### Choice of the strain along [001] under uniaxial stress for a prescribed volume per atom of Ni3PdSi4 (Pm)

The target is a volume per atom of 12.467 Å³ ± 0.008 Å³ for Ni3PdSi4 (Pm). The strain along [001] under uniaxial stress is varied and each setting is evaluated with PBEsol in the unnamed code. Calculations are available only at the following settings: -1.2, 0, +1.2 and +2.4 %.

Starting at +2.4 %, the calculation returns 12.624 Å³. The current value is too high. Since stretching a crystal usually gives it more volume, the next run uses 0 % and gives 12.519 Å³. A linear fit to the two most recent results places the target near -1.2 %. At -1.2 %, the nearest setting available, the result is 12.469 Å³. This meets the target of 12.467 Å³ within tolerance, and the search stops.